### The pressure that gives MgZnO2 (R3m) a chosen volume per atom

The target is a volume per atom of 11.814 Å³ for MgZnO2 (R3m), within 0.030 Å³. The setting to vary is pressure. Each run uses rigid-ion Morse in LAMMPS. The settings at which a calculation may be performed are restricted to 0, 2, 4 and 8 GPa.

A first calculation at 0 GPa gives 11.880 Å³. So far the result was too high. It is known that pressure lowers the volume per atom. That pointed to 2 GPa as the next setting. The run gave 11.713 Å³. Result: no setting fits. The neighbours 0 GPa and 2 GPa straddle the target of 11.814 Å³. Both miss it by more than the tolerance. The closer value is 11.880 Å³, for 0 GPa. A straight line between the two results reaches the target at about 0.8 GPa.